**A target formation energy among crystals that contain manganese**

The search covers 9 crystals that contain manganese. The target is a formation energy of -0.338 eV/atom with a tolerance of 0.040 eV/atom, and each candidate is calculated singly with PBEsol in VASP 6.6.1. Previous calculations have determined the mean nearest-neighbour distance of all candidates. The table gives these results.

| candidate | mean nearest-neighbour distance (Å) |
|---|---|
| MnCr4FeS8 (F-43m) | 2.318 |
| MnCo6 (P-3m1) | 2.409 |
| TiMnN2 (P6_3/mmc) | 2.034 |
| MnCuPd2 (Heusler) | 2.605 |
| VMnP2Br2 (Pm) | 2.321 |
| Mn4AlInC2 (P-6m2) | 2.141 |
| YMnCo (Imma) | 2.630 |
| Mn2AlAgO4 (I-42m) | 1.910 |
| MnFeNi2 (P-6m2) | 2.437 |

The choice among candidates rests on a trend seen earlier for crystals that contain manganese. There, a higher formation energy mostly accompanies a larger mean nearest-neighbour distance.

1. MnFeNi2 is calculated first. The result is 0.035 eV/atom.
2. This result is too high. A crystal with a smaller mean nearest-neighbour distance is taken next. This is MnCr4FeS8, with a mean nearest-neighbour distance of 2.318 Å, and it gives -0.602 eV/atom.
3. A straight line through the last two results puts the target at a mean nearest-neighbour distance of about 2.367 Å. Of the remaining candidates, MnCo6 comes nearest, with 2.409 Å. It gives 0.006 eV/atom.
4. Drawing a straight line through the two latest results gives a mean nearest-neighbour distance of roughly 2.358 Å. Among those left, VMnP2Br2 lies nearest, at 2.321 Å. It yields -0.362 eV/atom.

It meets the target of -0.338 eV/atom within the tolerance. The search ends after four runs.